We calculate the volume per atom of TaN (P-62m) with PBEsol in VASP at several values of the biaxial strain in the (0001) plane until it equals 11.078 Å³ within 0.020 Å³. The search is restricted to the settings -3, -2, -1 and 0 %.

A first run at 0 % yields 11.242 Å³.

Value too high. Since stretching a crystal usually gives it more volume, next: -1 %, giving 11.076 Å³. This lies within the tolerance. Done after two runs.